At what biaxial strain in the (0001) plane does the volume per atom of Ga6AsN5 (P31m) reach 12.923 Å³, within 0.050 Å³? Calculations with PBEsol in VASP are used to answer this. Results can be obtained at -1.2, 0, +1.2 and +2.4 % and at no other setting.

At +2.4 %, the starting point, the result is 13.300 Å³. The search has so far produced a value that is too high. Because stretching a crystal usually gives it more volume, it proceeds to +1.2 %, where the result is 13.067 Å³. A straight line through the last two runs reaches the target at about +0.5 %. The nearest available setting, 0 %, gives 12.834 Å³. The target of 12.923 Å³ lies between the results for 0 % and +1.2 %, which are neighbouring settings, but neither falls within the tolerance. The closer of the two is 0 %, at 12.834 Å³. A linear interpolation between them reaches the target at about +0.5 %.